## Searching crystals of the Cu3Au type for a wanted volume per atom

Target: a volume per atom of 22.6 Å³, within 0.6 Å³, among 11 crystals of the Cu3Au type. Each candidate is calculated separately with RPBE in VASP.

For reference, the mean atomic mass of each candidate, known beforehand:

```
candidate  mean atomic mass (u)
Ga3Se                        72
AlNi3                        51
SrBi3                       179
Al3Pd                        47
Os3Ge                       161
Ni3Si                        51
In3As                       105
GdIn3                       125
Cu3Au                        97
FeNi3                        58
ScAl3                        31
```

For crystals of the Cu3Au type, previous results show the volume per atom is mostly larger where the mean atomic mass is higher. We use this to pick the next candidate.

The first run is for Ni3Si: 11.0 Å³.

The result is below the target, so the next candidate should have a higher mean atomic mass. GdIn3 has 125 u and comes out at 26.6 Å³.

The last two results, joined by a straight line, point to a mean atomic mass of about 106 u. Among the candidates left, In3As is nearest, with 105 u, and gives 26.4 Å³.

The result is above the target, so the next candidate should have a lower mean atomic mass. Ga3Se has 72 u and comes out at 22.5 Å³.

That matches the target of 22.6 Å³, and the search is done after four runs.